## Which pressure yields the wanted mean nearest-neighbour distance for TiAl6Ru3 (Amm2)

The mean nearest-neighbour distance of TiAl6Ru3 (Amm2) should come to 2.5466 Å, within 0.0030 Å. The pressure that achieves this is sought with r2SCAN in the unnamed plane-wave code. At 0, 5, 10 and 20 GPa a run is possible, and at no other setting.

A first calculation at 0 GPa returns 2.5668 Å. The value so far is too high. Since pressure usually brings the atoms closer together, the next setting is 10 GPa. It gives 2.5302 Å.

A straight line through the last two runs reaches the target near 5.5 GPa. The nearest available setting is 5 GPa, which gives 2.5476 Å. With 2.5476 Å, the run at 5 GPa meets the target. This took three runs in all.